The question is which of 17 crystals that contain phosphorus has a band gap of 0.97 eV, within 0.05 eV. The band gap is calculated for one candidate at a time with PBEsol in Quantum ESPRESSO 7.5. For each candidate, the mean atomic mass is already available:

```
candidate	structure	mean atomic mass (u)
Y2AsPO8	I-4m2	34.3
RbTiCuPN	Pmm2	48.4
Al3GaIn6P10	C2	57.5
B6PN5	Cm	13.8
GaBiSbP	Pmm2	107.9
Al6SbAsP4	Cm	40.2
CuSnPF	P4/mmm	58.1
ZnBeGeSnP4	I-4	48.7
BaPO3	I4/mmm	43.3
GaIn3As3P	R3m	83.7
TaNb7P8	P2/m	67.4
Mg3Sb2As2P2	P-42m	58.7
Al4B2As5P	Cm	44.6
Sb2PClO	P4/nmm	65.2
AlB2P3	Imm2	23.6
CdPO3	R3	38.3
Ga5P4N	Imm2	48.7
```

The choice was guided by a trend seen in earlier results for crystals that contain phosphorus: a higher mean atomic mass mostly comes with a smaller band gap.

The first candidate is CuSnPF, for which a band gap of 0.00 eV is obtained. The value is too low. A candidate with a lower mean atomic mass, CdPO3 at 38.3 u, was calculated next and yields 1.34 eV. A straight line through the last two results puts the target at a mean atomic mass of about 43.8 u. Of the remaining candidates, BaPO3 comes nearest (43.3 u), and it gives 1.22 eV. The value is too high. A candidate with a higher mean atomic mass, ZnBeGeSnP4 at 48.7 u, was calculated next and yields 0.99 eV. The search therefore stops here, since this is the crystal that was sought.